At what share of Se replaced by S does the mean nearest-neighbour distance of Se (P3_121) reach 2.1805 Å within 0.0200 Å? Runs with PBE+D3(BJ) in VASP 6.6.1 settle this. Calculations are available only at 0, 33.3, 50, 91.7 and 100 %, so the answer must be chosen from these settings.

The search begins at 33.3 % with a value of 2.2684 Å.

This is too high, and one run does not show which way to go, so a second run follows at 50 %. It gives 2.1941 Å.

The target of 2.1805 Å is thereby reached within the tolerance, after two runs in total.